The question addressed here is which strain along [100] under uniaxial stress yields a volume per atom of 20.80 Å³ for NdBrO (Cmme), within 0.01 Å³. It is answered by MACE-MPA-0 calculations in MACE 0.3.16. Only the settings -0.75, 0, +0.75 and +1.5 % could be sampled in the runs.

The initial run is performed at 0 % and gives 20.77 Å³. The last value was found to be too low. This points to the side of +0.75 %, because stretching a crystal usually gives it more volume, and a value of 20.80 Å³ was obtained with that setting. The result therefore agrees with the target of 20.80 Å³ within the tolerance, so no further runs were made. In total, two runs were required.